## Screening crystals of space group Pm for a desired effective hole mass

Calculations with GLLB-SC in GPAW 26.7.0 are made for one candidate after another, to find which of 11 crystals of space group Pm has an effective hole mass of 1.378 mₑ within 0.020 mₑ. Structural relaxation had been carried out earlier with PBEsol, not with the method of these calculations. The table below lists the band gap for each candidate, taken from earlier calculations.

| candidate | band gap (eV) |
|---|---|
| Al3InN4 | 3.6 |
| Zn3CdSeS3 | 2.9 |
| Mg5Zn3Cd2Te10 | 2.4 |
| Mg2Zn2Te3Se | 1.6 |
| Al3InAs4 | 2.1 |
| Zn6Cd2TeSeS6 | 1.4 |
| Zn8Cd2TeSeS8 | 1.4 |
| Al3Ga2InP6 | 2.6 |
| Cd4SeS3 | 2.1 |
| HfSi5N8 | 5.1 |
| Al3InP4 | 2.6 |

Within crystals of space group Pm, earlier data show that crystals with a larger band gap mostly also have a larger effective hole mass. This is used to direct the search. The calculation for Mg2Zn2Te3Se, the first candidate, gives an effective hole mass of 0.358 mₑ. This is too low, so a crystal with a larger band gap is taken next: Al3InN4, whose band gap is 3.6 eV. It gives 0.916 mₑ. Since the result is too low, HfSi5N8 is chosen next for its larger band gap of 5.1 eV. The result is 1.369 mₑ. This crystal is the one sought, and the search ends here.